Which of 12 films that contain zinc has an ionisation energy of 5.84 eV, within 0.05 eV? Candidates are calculated one at a time with LDA using GPAW.

For reference, the table gives the band gap of all candidates. The numbers are from earlier calculations.

| candidate | crystal structure | film | band gap (eV) |
|---|---|---|---|
| ZnCd2Te2Se(010) | Imm2 | 4.3 Å | 1.4 |
| ZnO(100) | P4_2/mnm | 8.3 Å | 1.1 |
| MgZnO2(11-20) | R-3m | 8.9 Å | 1.2 |
| ZnSnP2(110) | I-42d | 7.9 Å | 0.6 |
| MgZn2SeS2(010) | – | 12 Å, Se at the surface | 2.1 |
| MgZn2S3(010) | Cc | 11.5 Å | 2.6 |
| Zn2Ge2As3P(110) | – | 8 Å, P at the surface | 0.4 |
| BaZn2As2(010) | Pnma | 4.2 Å | 0.9 |
| MgZnSe2(11-20) | R3m | 6.1 Å | 2.2 |
| ZnSnO3(001) | C2/m | 5.8 Å | 2.0 |
| ZnGeN2(100) | Pna2_1 | 10.8 Å | 1.1 |
| ZnHg2Te2Se(010) | – | 13 Å, Se at the surface | 0.4 |

Candidates are chosen with one trend in mind. In earlier results for films that contain zinc, those with a larger band gap mostly show a higher ionisation energy.

1. The first candidate is MgZnO2(11-20). Its ionisation energy comes out as 5.09 eV.
2. The result is below the target. The next candidate should have a larger band gap. That is MgZn2SeS2(010), at 2.1 eV, which gives 5.81 eV.

This crystal meets the target. No further candidates were checked.